**Crystals that contain lithium: selection by electronic permittivity**

Among 9 crystals that contain lithium, a crystal with an electronic permittivity of 2.67, to within 0.20, was sought. Candidates were calculated one after another with PBE, using Quantum ESPRESSO.

The following table records the band gap of the candidates, taken from calculations made earlier.

```
candidate	structure	band gap (eV)
LiAgF2	P6_3/mmc	1.7
LiBeSb	P6_3/mmc	1.0
Li4H3Cl	Pm-3m	4.1
LiAgF2	I-42d	1.3
NaLiPtH4	I-4m2	2.2
Li2PtH4	I4/mmm	1.9
LiRhO2	R-3m	1.3
LiIO3	P6_3	3.6
BaLiF3	cubic perovskite	6.7
```

In earlier results for crystals that contain lithium, crystals whose band gap was larger mostly had a lower electronic permittivity. Candidates were chosen with this in mind.

The first candidate was LiIO3, whose electronic permittivity came out as 3.62. The value lay above the target, so the search moved to a larger band gap. For Li4H3Cl, with 4.1 eV, the calculation gave 3.59. As the value exceeded the target, the next candidate was BaLiF3, whose band gap was larger at 6.7 eV. The result was 2.58. The target was met by BaLiF3, with a value of 2.58, after three runs.